Which of 13 crystals of space group R3c that contain oxygen has a minimum direct gap of 7.6 eV, within 0.1 eV? Candidates are calculated one at a time with HSE06@PBE using GPAW 26.7.0. The crystal structures were relaxed with r2SCAN before these calculations.

For every candidate, the mean atomic mass is already available. The list follows.

```
candidate  mean atomic mass (u)
AlBiO3                    56.79
MgZrO3                    32.71
LiNbO3                    29.57
Ag3AsO3                   63.79
MgSiO3                    20.08
ZnSnO3                    46.42
NaNbO3                    32.78
GaInO3                    46.51
AgNbO3                    49.75
ZnGeO3                    37.20
HfZnO3                    58.37
NaBiO3                    55.99
AlInO3                    37.96
```

The choice of candidate relies on earlier results for crystals of space group R3c that contain oxygen. In those results, the minimum direct gap is mostly smaller where the mean atomic mass is higher.

The search starts with AlBiO3. The result is 4.1 eV. The value falls short of the target. The search moves to a lower mean atomic mass. LiNbO3 has 29.57 u and gives 5.6 eV. The value is too low. The next crystal, MgSiO3, has a lower mean atomic mass of 20.08 u. The result is 7.6 eV. The search is complete after three runs. This crystal meets the target.